We search 10 crystals that contain aluminium for one with a band gap of 1.8 eV, within 0.1 eV. Each candidate is calculated in turn with PBEsol+D3(BJ) in PySCF. All calculations start from structures relaxed with LDA.

The mean atomic mass is already known for every candidate and is listed below.

```
candidate   structure  mean atomic mass (u)
AlInP2            R3m                 50.94
AlN          wurtzite                 20.49
AlSb         wurtzite                 74.37
InAlSb2           R3m                 96.33
Al3In3Sb5P         Cm                 88.77
Al3AsP2          Imm2                 36.30
AlP          wurtzite                 28.98
Al3In3SbP5         Cm                 58.50
AlInSbP            Cm                 73.63
Al3InN4         Pm-3m                 31.47
```

Earlier work on crystals that contain aluminium shows that their band gaps mostly fall as their mean atomic masses grow, so the mean atomic mass of a candidate is a fair guide to its band gap. First we calculate AlN and obtain 4.4 eV. Since the value is too high, we move to Al3In3Sb5P, which has a higher mean atomic mass (88.77 u). The result is 0.6 eV. A straight line through the last two points reaches the target at a mean atomic mass near 67.21 u. The best match left is AlInSbP, with a mean atomic mass of 73.63 u, which gives 0.9 eV. Linear estimation from the last two results points to a mean atomic mass of about 28.21 u. Next is AlP, closest at 28.98 u, giving 1.8 eV. This is the crystal we were after, which ends the search after four runs.